## Screening crystals of space group Cm that contain tungsten for a wanted value of the formation energy

Which of 14 crystals of space group Cm that contain tungsten has a formation energy of -0.579 eV/atom, within 0.040 eV/atom? The formation energy is calculated for one candidate at a time with PBEsol in GPAW 26.7.0.

For each candidate, the table lists the mean nearest-neighbour distance obtained in earlier calculations.

```
candidate  mean nearest-neighbour distance (Å)
Zr2HfWC4                                2.2379
TaWCN                                   2.1750
WMoN3F3                                 1.8444
W2SiGe3                                 2.4684
TaWMoSi6                                2.6200
PdWSi                                   2.5222
NbWSi3Ge                                2.6376
TiWN                                    2.0654
Co2WSnO7                                1.8826
VW2Si3Ge3                               2.5934
Al6Pt6W                                 2.5235
W4MoC5                                  2.1852
TaW2MoP4                                2.4484
Ta2W4C3N3                               2.1792
```

For crystals of space group Cm that contain tungsten, earlier results suggest that the mean nearest-neighbour distance and the formation energy mostly rise together. Candidates with a larger mean nearest-neighbour distance are therefore expected to have a higher formation energy.

We start with Co2WSnO7. Its formation energy comes out as -1.353 eV/atom. Since the value is too low, the next crystal should have a larger mean nearest-neighbour distance. The choice is TaW2MoP4, at 2.4484 Å, and it yields -0.687 eV/atom. From the last two points, a straight line suggests a mean nearest-neighbour distance of about 2.5402 Å. Among those left, Al6Pt6W is closest at 2.5235 Å. Its result is -0.593 eV/atom. This value satisfies the tolerance, and the search among the crystals stops with this one.